Finding the pressure that gives Ti3SbO2 (P-3m1) a target mean nearest-neighbour distance

For Ti3SbO2 (P-3m1), find the pressure that gives a mean nearest-neighbour distance of 2.228 Å, to within 0.002 Å. You compute each setting with LDA+U in the unnamed plane-wave code. Only the settings 0, 3, 6, 9 and 12 GPa are available for runs.

Run one uses 0 GPa and returns 2.240 Å. The current value is too high. From physics we know that pressure usually brings the atoms closer together, so 6 GPa is the sensible next choice. It yields 2.218 Å. The last two runs, joined by a straight line, suggest about 3.3 GPa. The closest available choice is 3 GPa, and it yields 2.228 Å. This lies within the tolerance, so the search stops.